## Locating a prescribed maximum atomic spin moment among crystals of two elements

Of 8 crystals of two elements, one with a maximum atomic spin moment of 2.35 μB, within 0.10 μB, is sought. Each candidate is calculated in turn with LDA in Elk. All structures were first relaxed with PBEsol.

The table lists the density of states near the Fermi level of each candidate as obtained in earlier calculations.

```
candidate           DOS within 0.2 eV of the Fermi level (states/eV per atom)
AlRu3 (Fm-3m)                                                            1.30
Fe3Pd (Cu3Au type)                                                       1.23
RhRu (CsCl type)                                                         2.19
FePd (CsCl type)                                                         1.54
FeSe (NiAs type)                                                         1.14
CoAg (WC type)                                                           2.70
FeO (rock salt)                                                          0.75
MnS (rock salt)                                                          0.70
```

Trend for crystals of two elements from earlier results: higher density of states near the Fermi level, mostly smaller maximum atomic spin moment. The candidates are chosen accordingly.

Run 1, MnS: 3.75 μB. The result exceeds the target. Next: AlRu3, whose density of states near the Fermi level is higher (1.30 states/eV per atom). Result: 0.01 μB. A straight line through the last two results puts the target at a density of states near the Fermi level of about 0.92 states/eV per atom. Nearest among those left: FeO (0.75 states/eV per atom), which gives 3.52 μB. The last two results, joined by a straight line, place the target near a density of states near the Fermi level of 0.93 states/eV per atom. FeSe, with 1.14 states/eV per atom, comes nearest and gives 1.78 μB. No crystal found. The density of states near the Fermi level sought lies between 0.75 states/eV per atom and 1.14 states/eV per atom, as follows from the results so far and the rule guiding the search. None of the remaining untried candidates has a density of states near the Fermi level there. Closest value: 1.78 μB, for FeSe.